Using PBEsol in Quantum ESPRESSO, I searched for the pressure at which InTl2I3 (Cmmm) has a density of 8.0 g/cm³, with a tolerance of 0.1 g/cm³. In practice, runs were possible at the following settings and no others: 0, 1.5, 3 and 4.5 GPa.

I started at 0 GPa, which gives 7.2 g/cm³. It is known that pressure raises the density. As the result up to this point was too low, this pointed towards 1.5 GPa, which gave 7.6 g/cm³. A linear estimate based on the last two runs gives about 3.0 GPa. The nearest available setting is 3 GPa, and there the result is 7.9 g/cm³. This lies close enough to the target of 8.0 g/cm³, and the search was therefore stopped after three runs.